ZrSiO4 (Cmmm): pressure required for a target density

The aim is the pressure that brings the density of ZrSiO4 (Cmmm) to 4.89 g/cm³, within 0.01 g/cm³. Calculations with PBE in VASP answer this. The accessible settings are limited to 0, 3, 6 and 12 GPa.

The calculation at 0 GPa comes first and gives 4.81 g/cm³.

6 GPa is chosen next because the value is too low and pressure raises the density. It gives 4.93 g/cm³.

A linear estimate from the last two runs puts the target at about 4.0 GPa. The nearest setting available is 3 GPa, which gives 4.87 g/cm³.

The search ends without a match: 3 GPa and 6 GPa are adjacent settings whose results bracket 4.89 g/cm³, but both lie outside the tolerance. 3 GPa comes closest, at 4.87 g/cm³, and a straight line between the two results meets the target near 4.0 GPa.